Candidates for a given minimum direct gap from crystals of space group I-4m2

The goal is to find, among 10 crystals of space group I-4m2, a crystal with a minimum direct gap of 2.32 eV. A deviation of 0.20 eV is accepted. The minimum direct gap of each candidate is computed separately with B3LYP in VASP 6.6.1. Before these calculations, all structures had been relaxed with PBEsol. Each candidate's mean atomic mass is already known. The table below shows these values.

\begin{tabular}{lr}
\hline
candidate & mean atomic mass (u) \\
\hline
Hf2TiSiO8 & 47 \\
Hf2SiSnO8 & 53 \\
ZrHf2SiO8 & 50 \\
Si4Ge5Sn & 59 \\
Pb5SeS4 & 124 \\
In3SbAs2 & 103 \\
Si3Ge5Sn2 & 68 \\
Y2MoGeS8 & 50 \\
Mg3Te2Se & 68 \\
Zn3Te2Se & 88 \\
\hline
\end{tabular}

The choice of candidates follows a trend seen in earlier results for crystals of space group I-4m2. In these, a higher mean atomic mass usually comes with a smaller minimum direct gap.

Candidate one is In3SbAs2. Its calculated minimum direct gap is 0.46 eV. Too low, so we move to a lower mean atomic mass. The candidate is Zn3Te2Se, at 88 u. The calculation yields 2.38 eV. This crystal fulfils the target of 2.32 eV. The search is complete.